We look for the pressure at which CoNiTe2 (P-3m1) has a maximum zone-centre phonon frequency without LO shift of 248 cm⁻¹, within 4 cm⁻¹, and run PBE calculations in CP2K to find it. A run is possible at 0, 5, 10 and 20 GPa, and at no setting in between or beyond.

We start at 0 GPa and obtain 200 cm⁻¹.

A value that is too low at the outermost setting leaves only one direction open. The search therefore tries 5 GPa next and obtains 221 cm⁻¹.

A straight line through the two latest runs hits the target at roughly 11.4 GPa. At 10 GPa, the nearest available setting, the result is 246 cm⁻¹.

With this result inside the tolerance, the search is complete.